A screen of crystals that contain zinc by band gap

The question is which of 10 crystals that contain zinc has a band gap of 1.49 eV, within 0.10 eV. The band gap is calculated with PBEsol in GPAW 26.7.0, one candidate at a time. Before these calculations, the geometries were relaxed with PBE. Each candidate comes with a known mean atomic mass, listed here.

| candidate | structure | mean atomic mass (u) |
|---|---|---|
| ZnSiO3 | C2/m | 28 |
| Mg2ZnTe2S | P3m1 | 67 |
| ZnCuS2 | Pmc2_1 | 48 |
| ZnAl2GeC | P3m1 | 41 |
| MgZnSiGeO6 | R3 | 29 |
| Zn3CdTe3S | Pmm2 | 90 |
| Zn3Te2Se | P-3m1 | 88 |
| MgZnSi2O6 | Cm | 24 |
| CdZnS2 | P6_3mc | 60 |
| ZnGa4HgS8 | C2 | 57 |

The choice is guided by earlier results for crystals that contain zinc: in these, a higher mean atomic mass mostly comes with a smaller band gap.

The first candidate is CdZnS2, with a band gap of 1.15 eV.

A value that is too low calls for a lower mean atomic mass, so ZnGa4HgS8, whose mean atomic mass is 57 u, is calculated next, giving 1.54 eV.

This is the crystal that matches 1.49 eV, found after two runs.